For MgS (rock salt) we search for the strain along [110] under uniaxial stress that gives a density of 2.72 g/cm³ within 0.01 g/cm³. Each run is a PBEsol calculation in Quantum ESPRESSO. Only -3, -1.5, 0, +1.5 and +3 % are available as settings for a run.

The first run, at 0 %, gives 2.69 g/cm³.

The value so far is too low. Since stretching a crystal usually lowers its density, the next setting to try is -1.5 %, which gives 2.72 g/cm³. This is within the tolerance, and the search is complete after two runs.